Using VASP at the PBEsol level, we search for the biaxial strain in the (0001) plane at which InCuSi2O6 (R3) attains a band gap of 0.22 eV, to within 0.01 eV. The settings considered here are limited to -0.5, 0, +0.5 and +1 %.

The search begins at 0 %, where the value is 0.27 eV. This exceeds the target, and a single run does not indicate the direction of change, so a second run is performed at +0.5 %, giving 0.24 eV. A linear estimate based on the last two runs places the target near +0.83 %. The closest setting available is +1 %, which yields 0.21 eV. As this matches 0.22 eV within the tolerance, the procedure is complete after three runs.